We have 10 crystals of space group Pm that contain tin and want the one whose volume per atom is 24.41 Å³, within 0.20 Å³. Each candidate gets its own r2SCAN+rVV10 calculation in VASP, one after another. Each candidate's mean atomic mass is already available, as listed here:

```
candidate,mean atomic mass (u)
Ge2Sn2Te3Se,105.56
ZrSn3Te2Se6,98.03
Ge5Sn3Se4S4,72.71
Ge2Sn2Te2SeS,93.61
Ge3SnTeSe3,87.64
Sn4TeSe3,104.92
Sn4Te2Se3SO2,85.92
Sn4Te2Se3S3,88.59
GeSnSe2,87.32
Si3Ge11Sn2,70.04
```

For crystals of space group Pm that contain tin, earlier results show that the mean atomic mass and the volume per atom mostly rise together, with a higher mean atomic mass going along with a larger volume per atom, and that guides the search.

Beginning with Ge2Sn2Te2SeS, we get a volume per atom of 27.55 Å³.

The value lies above the target. A crystal with a lower mean atomic mass should help, so Si3Ge11Sn2 (70.04 u) is next, giving 23.59 Å³.

A straight line through the last two results puts the target at a mean atomic mass of about 74.92 u. Among the candidates left, Ge5Sn3Se4S4 comes nearest with 72.71 u, and it gives 23.70 Å³.

Drawing a straight line through the last two points, the target should sit near a mean atomic mass of 89.94 u. The closest remaining candidate is Sn4Te2Se3S3, at 88.59 u, which gives 26.62 Å³.

The result is too high, so a crystal with a lower mean atomic mass comes next: Sn4Te2Se3SO2, with a mean atomic mass of 85.92 u. It gives 26.31 Å³.

So here is where the search ends up. Going by the results so far and the rule we used to steer it, the crystal we want should have its mean atomic mass somewhere between 72.71 u and 85.92 u, but none of the untried candidates falls in that window. After five runs, the closest we got was the value of Ge5Sn3Se4S4, at 23.70 Å³.